To find the share of I replaced by H at which KI (rock salt) attains a Debye temperature of 140.3 K, within 3.0 K, we performed a series of PBEsol calculations with VASP 6.6.1. Since runs are possible only at 0, 25, 50, 75 and 100 %, the answer is restricted to these values.

At 25 %, the initial run gives 148.0 K. This value is too high, and since a single run does not show in which direction to proceed, a second calculation was performed at 75 %, giving 217.0 K.

Since the change went the wrong way, the following run was placed on the opposite side, at 0 %. It gives 130.6 K. No available setting reached the target of 140.3 K within the tolerance. Although it lies between the results for the adjacent settings 0 % and 25 %, both miss it, with 25 % coming closest at 148.0 K. A straight line between the two results would reach the target at about 14 %.